Of 11 crystals of three elements, we looked for one with a bulk modulus of 98 GPa to within 5 GPa, calculating the bulk modulus with optB88-vdW in CP2K 2026.2 for one candidate at a time.

The volume per atom of each candidate was known from earlier calculations:

| candidate | volume per atom (Å³) |
|---|---|
| SrCa2As2 (P-3m1) | 30.504 |
| HfPbO3 (cubic perovskite) | 14.146 |
| Sc2AgAu (Heusler) | 19.652 |
| BaZrS3 (P3m1) | 25.946 |
| GeTeSe (P3m1) | 26.041 |
| NbWMo6 (Pmmm) | 16.220 |
| TaSnS4 (P2/m) | 22.486 |
| HgPbTe2 (R-3m) | 33.093 |
| Pt2BrN (P-4m2) | 17.226 |
| ReSeS (R3m) | 19.316 |
| LaSc3As4 (Pm-3m) | 23.453 |

The choice was guided by earlier results for crystals of three elements: a larger volume per atom mostly went with a lower bulk modulus. For the first candidate, Pt2BrN, the bulk modulus came out as 114 GPa. The value exceeded the target, so we moved to a larger volume per atom and took Sc2AgAu (19.652 Å³), which gave 99 GPa. This crystal was the one sought, which ended the search.